Target: a phonon-limited electron mobility at 300 K normal to the strained plane of 269 cm²/(V s) within 7 cm²/(V s) for InAgO2 (R-3m). Variable: biaxial strain in the (0001) plane. Calculations: PBEsol, Quantum ESPRESSO. For the mobility, the bands were fitted to HSE06 in VASP, and the electron–phonon couplings come from a GGA in Quantum ESPRESSO. Runs can be made only at 0, +1.5, +3 and +4.5 %.

At 0 %, the first run gives 414 cm²/(V s). Since the first run already sat at an end of the range and came out too high, every remaining candidate lies on one side of it. Next: +1.5 %. Result: 366 cm²/(V s). A straight line through the last two runs reaches the target at about +4.5 %. The nearest available setting is +4.5 %, which gives 274 cm²/(V s). The result lies within the tolerance around the target 269 cm²/(V s). The search stops after three runs.